To determine the biaxial strain in the (100) plane that gives Al2GaAs2P (Imm2) a volume per atom of 21.51 Å³ (within 0.04 Å³), I performed calculations with GFN1-xTB in tblite. The available data are limited to the settings -3, -2, -1 and 0 %.

I started the search at 0 %, where the value comes out as 22.06 Å³. The value so far is too high. Since stretching a crystal usually gives it more volume, I move to -2 %, which gives 21.52 Å³. This meets the target of 21.51 Å³ within the tolerance, which concludes the search.